Here the share of As replaced by P is varied until the lattice parameter c of GaAlAs2 (Pmc2_1) lies within 0.01 Å of 6.51 Å. Every run uses MACE-MPA-0 and the program MACE. Only the settings 0, 25, 50, 75 and 100 % can be computed. Intermediate values are not available.

The opening run is made at 0 %, and it returns 6.66 Å. The opening run, at an extreme setting, gave too high a value. That leaves settings on a single side. Next is 50 %, with a result of 6.51 Å. This is within the tolerance, so the search stops here.